Among 8 crystals of space group R-3m that contain arsenic, which one has a minimum direct gap of 2.969 eV, to within 0.070 eV? Candidates are calculated one after the other with r2SCAN in VASP 6.6.1. The geometries were taken from an earlier relaxation carried out with PBEsol. The table below gives the known mean atomic mass of every candidate.

```
candidate	mean atomic mass (u)
Cs4MgAs2Cl12	60
K3Cu3As2	57
K4CdAs2	60
AuAsO2	76
Rb4AsF	73
B6As	20
K4HgAs2	72
Li6SbAs	30
```

The selection of candidates is guided by earlier results for crystals of space group R-3m that contain arsenic, in which a higher mean atomic mass mostly goes with a smaller minimum direct gap.

1. The first candidate is K4HgAs2, whose minimum direct gap comes out as 1.198 eV.
2. The value lies below the target. The search therefore moves to B6As, whose mean atomic mass of 20 u is lower, and obtains 2.968 eV.

This crystal meets the criterion, and no further candidates need to be examined.